## A search for a set gap between filled and empty levels across nitrogen-doped crystals that contain phosphorus

Goal: pick, from 10 nitrogen-doped crystals that contain phosphorus, a crystal with a gap between filled and empty levels of 0.43 eV within 0.04 eV. The gap between filled and empty levels comes from PBE runs in the unnamed code, one candidate at a time.

For each candidate, the distance to the site's neighbours is known from earlier calculations and appears in the following table.

```
candidate,crystal structure,defect,mean distance to neighbours (Å)
AlGa2In3P6,Cm,"N-doped, cell of 36 atoms",2.197
GaAlP2,R3m,"N-doped, cell of 28 atoms",1.974
Ga5InP6,Cm,"N-doped, cell of 24 atoms",2.141
Ga3As2P,Cm,"N-doped, cell of 36 atoms",2.087
Ca4P2O,I4/mmm,"N-doped, cell of 35 atoms",2.266
Al2P3H3O9,P6_3/m,"N-doped, cell of 34 atoms",1.611
Al4SbAs2P,P-42m,"N-doped, cell of 64 atoms",2.036
SnP2O7,P-1,"N-doped, cell of 40 atoms",1.625
In2PO5,P-1,"N-doped, cell of 32 atoms",1.607
LaPO4,I4_1/amd,"N-doped, cell of 36 atoms",1.639
```

Within nitrogen-doped crystals that contain phosphorus, a larger distance to the site's neighbours mostly means a smaller gap between filled and empty levels, as earlier results show. This trend steers the selection.

The first candidate is N-doped Al2P3H3O9, with a gap between filled and empty levels of 0.94 eV. That is too high, so the next candidate has a larger distance to the site's neighbours: N-doped GaAlP2, at 1.974 Å. It gives 0.66 eV. The result exceeds the target. We move to a larger distance to the site's neighbours and take N-doped Ga5InP6 (2.141 Å), which yields 0.05 eV. From the last two results, a linear estimate gives a distance to the site's neighbours of about 2.037 Å. The closest candidate left is N-doped Al4SbAs2P (2.036 Å), which gives 0.42 eV. That result matches the target within the tolerance, and this crystal is the one the search looks for.